Task: find the biaxial strain in the (0001) plane at which the band gap of MgGeN2 (R-3m) reaches 2.200 eV, within 0.030 eV. Calculations with PBEsol in VASP 6.6.1 answer this. Calculations can be set up at -1.5, 0, +1.5 and +3 % and at no other settings.

A first calculation at +3 % yields 1.871 eV.
The opening run at the end of the available range fell short of the target. With one side excluded, +1.5 % is tried next. It gives 2.181 eV.
That meets the target within the tolerance. The search stops here after two runs.